The volume per atom of GaInSbN (P3m1) depends on the biaxial strain in the (0001) plane, and MACE-MPA-0 runs in MACE 0.3.16 are used to find where it reaches 23.18 Å³, within 0.06 Å³. Runs are available only at the following settings: 0, +1, +2 and +3 %.

The search starts at +1 %, where the result is 22.74 Å³. The current value is too low. Since stretching a crystal usually gives it more volume, the next run uses +2 %, which gives 23.05 Å³. Not far enough yet, so the search continues in the same direction to +3 %, which gives 23.35 Å³. Between +2 % and +3 % the result passes the target of 23.18 Å³, but both values stay outside the tolerance and no further setting is available. The best result is 23.05 Å³, at +2 %. A straight line through the two results reaches the target at about +2.4 %.

All runs from the steps above are collected in the following table in chronological order.

```
strain (%)  volume per atom (Å³)
1                          22.74
2                          23.05
3                          23.35
```